## Locating a desired value of minimum direct gap among crystals that contain mercury

Which of 13 crystals that contain mercury comes to a minimum direct gap of 1.970 eV, within 0.100 eV, was determined through successive PBE0@PBE calculations in GPAW 26.7.0, one candidate per run. The underlying structures are those obtained from an earlier relaxation with PBE.

The table below gives the known mean atomic mass of every candidate.

```json
[
  {"candidate": "CdHgS2", "structure": "Pmm2", "mean atomic mass (u)": 94},
  {"candidate": "MgHg3SeS3", "structure": "Pm", "mean atomic mass (u)": 100},
  {"candidate": "Cd2HgSe2S", "structure": "Imm2", "mean atomic mass (u)": 103},
  {"candidate": "Cd2HgS3", "structure": "P6_3mc", "mean atomic mass (u)": 87},
  {"candidate": "CaHgI2F2", "structure": "R-3m", "mean atomic mass (u)": 89},
  {"candidate": "Zn2HgS3", "structure": "P6_3mc", "mean atomic mass (u)": 71},
  {"candidate": "Zn5HgTe6", "structure": "P3m1", "mean atomic mass (u)": 108},
  {"candidate": "ZnHg2Te3", "structure": "C2", "mean atomic mass (u)": 142},
  {"candidate": "MgHg3S4", "structure": "Amm2", "mean atomic mass (u)": 94},
  {"candidate": "Cd2HgSeS2", "structure": "P3m1", "mean atomic mass (u)": 95},
  {"candidate": "Ba2HgB2O6", "structure": "R-3m", "mean atomic mass (u)": 54},
  {"candidate": "AgHgAsS3", "structure": "Cc", "mean atomic mass (u)": 80},
  {"candidate": "ZnHgSn2O6", "structure": "R3", "mean atomic mass (u)": 60}
]
```

For crystals that contain mercury, earlier calculations indicate that the minimum direct gap is mostly smaller where the mean atomic mass is higher. The search made use of this.

A calculation for Cd2HgSe2S, the first candidate, yields 1.506 eV. The value being too low, the search turns to CdHgS2, which has a lower mean atomic mass (94 u). Its calculated value is 1.734 eV. According to a linear estimate, the target corresponds to a mean atomic mass of about 85 u. The candidate closest to this among those left is Cd2HgS3 (87 u), with a result of 1.935 eV. This crystal is therefore the one that was sought, and the search ended there.